Searching crystals that contain caesium for a target minimum direct gap

We want a crystal with a minimum direct gap of 3.74 eV, give or take 0.20 eV, from a set of 10 crystals that contain caesium. Each candidate gets its own mBJ calculation in VASP 6.6.1. Relaxation of the structures was done separately, with r2SCAN.

Already known for all candidates is the mean atomic mass, listed below.

```
candidate          structure  mean atomic mass (u)
CsGaO2                 Fd-3m                 58.66
Cs6S2ICl               P-6m2                102.39
Cs2RbBiF6              Fm-3m                 67.43
Cs2LiLuCl6              R-3m                 66.04
CsSrCl3     cubic perovskite                 65.38
Cs3As                  Fm-3m                118.41
Cs3Sb                  Fm-3m                130.12
Cs2PtI6                Fm-3m                135.81
CsZnAs3O6                 R3                 47.19
CsLiZnF4              P4/mmm                 40.17
```

We can use a trend seen before in crystals that contain caesium: a higher mean atomic mass mostly comes with a smaller minimum direct gap. It points to the next candidate.

Candidate one is Cs2PtI6, which gives 1.12 eV. The last result sits below the target. Next comes Cs6S2ICl, with its lower mean atomic mass of 102.39 u, and it gives 3.97 eV. The result is too high. We move to Cs3As, whose mean atomic mass is higher at 118.41 u, and get 1.69 eV. After three runs, nothing fits. Judging from the results and the search rule, the mean atomic mass we need should lie between 102.39 u and 118.41 u, and no candidate left to try has a value there. Nearest was Cs6S2ICl, with 3.97 eV.